So for MgMnSe2 (Cm), we're looking for the biaxial strain in the (001) plane where the mean nearest-neighbour distance comes out at 2.5646 Å, within 0.0004 Å. The runs are PBE, done in VASP 6.6.1. The choices are 0, +0.5, +1 and +1.5 %. Those are the only settings we can run.

At +1 %, the result is 2.5676 Å. That's our starting point. The last value was too high. We know stretching a crystal usually moves its atoms apart. That tells us the side to search. 0 % is next, and it gives 2.5617 Å. Draw a straight line through the last two runs. It hits the target at about +0.49 %. The nearest setting we can use is +0.5 %. There we get 2.5646 Å. Close enough to 2.5646 Å. We can stop.